This section looks for the share of O replaced by S that gives WO3 (ReO3 type) a density of 7.0 g/cm³, allowing a tolerance of 0.1 g/cm³. The calculations were carried out with PET-OMAD-S in UPET 0.3.1. Because the available runs cover just 0, 33.3, 66.7, 83.3 and 100 %, the question can only be answered to the resolution of these settings.

Starting at 83.3 % gives a value of 5.0 g/cm³. The value is below the target, but with only one result the direction is unclear, so I tried 33.3 % next, which gives 6.1 g/cm³.

The last step went the right way but not far enough, so the next run was further on, at 0 %. It gives 7.0 g/cm³. This lies close enough to the target of 7.0 g/cm³, and the search was therefore stopped after three runs.